### Tuning the density of Mg2CuGeO4 (Cm) by strain along [001] under uniaxial stress

This entry determines, by rev-vdW-DF2 calculations in VASP 6.6.1, the strain along [001] under uniaxial stress at which Mg2CuGeO4 (Cm) attains a density of 5.003 g/cm³ within 0.004 g/cm³. Calculations can be done at -1.5, -0.75, 0, +0.75 and +1.5 % and at no other settings.

At 0 % the result is 4.963 g/cm³. With the value too low at this point, I use the fact that stretching a crystal usually lowers its density. Accordingly I run −1.5 % next, which gives 5.004 g/cm³. With this value inside the tolerance, the search is complete after two runs.